### Choice of biaxial strain in the (0001) plane for a target density of Ga2TeSe (P-3m1)

The density of Ga2TeSe (P-3m1) should reach 5.489 g/cm³, within 0.010 g/cm³. The biaxial strain in the (0001) plane needed for this is found by PBEsol+D3(BJ) calculations in SIESTA 5.4.2. The available settings are limited to 0, +1.2, +2.4 and +3.6 %.

Starting at +2.4 %, the result is 5.327 g/cm³. The current value is too low, and stretching a crystal usually lowers its density. The search therefore moves to +1.2 %, which yields 5.408 g/cm³. By linear estimate from the last two runs, the target lies at about 0.0 %. The run at 0 %, the nearest setting available, gives 5.496 g/cm³. With the target of 5.489 g/cm³ met within tolerance, no further run is needed. The search took three runs.

All runs described above, in the order performed:

| strain (%) | density (g/cm³) |
|---|---|
| 2.4 | 5.327 |
| 1.2 | 5.408 |
| 0 | 5.496 |